Calculations with PBEsol in Quantum ESPRESSO were used to find the biaxial strain in the (0001) plane that brought the density of Si3Sn (P3m1) to 3.741 g/cm³, within 0.010 g/cm³. Only the settings -2.4, -1.6, -0.8 and 0 % were available for runs.

A first calculation at 0 % gave 3.626 g/cm³. So far the result was too low. It is known that stretching a crystal usually lowers its density. On that basis -0.8 % was chosen next. It gave 3.673 g/cm³. A linear estimate placed the target at about -1.96 %. The run was made at -1.6 % instead, as the nearest possible setting, and gave 3.719 g/cm³. Still short of the target after a step in the right direction, so the setting was moved on to -2.4 %. Result: 3.768 g/cm³. The search ended without a match. The target, 3.741 g/cm³, lay between the results for -2.4 % and -1.6 %, two neighbouring settings, yet both missed it by more than the tolerance. -1.6 % came closest at 3.719 g/cm³. Linear interpolation put the target at roughly -1.96 %.